# Finding the share of As replaced by P that gives ScAs (rock salt) a chosen mean nearest-neighbour distance

For ScAs (rock salt), a mean nearest-neighbour distance of 2.647 Å is targeted, with a tolerance of 0.004 Å. The share of As replaced by P is varied, and each setting is calculated with PBEsol in Quantum ESPRESSO. Runs could be carried out at 0, 25, 50, 75 and 100 % and at no other setting.

The search begins at 100 %, which gives 2.624 Å. The first run was made at an extreme setting. Its result was too low. This left only the settings on one side as candidates. The next choice was 75 %, which gave 2.645 Å. With this result, the target of 2.647 Å is met within the tolerance. The search is complete.